Which of the 14 crystals that contain magnesium has a formation energy of -1.2100 eV/atom, within 0.0800 eV/atom, is found by calculating candidates in turn with PBEsol in the unnamed plane-wave code.

Previous calculations provide the mean nearest-neighbour distance of all candidates. They are collected in the following table.

```
candidate	mean nearest-neighbour distance (Å)
KMgScN2 (P-4m2)	2.293
Mg6TeSeS4 (P3m1)	2.482
Mg2AlAgS4 (I-42m)	2.338
MgZnSn2O6 (R3)	2.035
Mg2Zr3TiO10 (Cm)	1.980
Mg4NiO5 (C2/m)	2.083
Mg2CdSeS2 (Cmc2_1)	2.479
MgZn2Te3 (P6_3mc)	2.653
Mg5ZnO6 (P4/mmm)	2.104
Mg2Pb2TeSe3 (R3m)	2.696
SrMgMoPbO6 (I-4)	2.065
MgIn2SnN4 (Pm)	2.081
Ca2MgTe3 (Cc)	2.872
Ba3MgO (Pm-3m)	2.976
```

Within crystals that contain magnesium, earlier results show that candidates with a larger mean nearest-neighbour distance mostly have a higher formation energy. The next candidate is chosen accordingly.

1. First candidate: Mg2Zr3TiO10, with -3.2174 eV/atom.
2. Too low, so a larger mean nearest-neighbour distance is chosen: Mg2Pb2TeSe3, at 2.696 Å. Result: -0.6236 eV/atom.
3. A straight line through the last two results puts the target at a mean nearest-neighbour distance of about 2.534 Å. Of the remaining candidates, Mg6TeSeS4 comes nearest (2.482 Å). It gives -1.2583 eV/atom.

This crystal meets the target -1.2100 eV/atom within the tolerance, so it is the one sought. The search ends after three runs.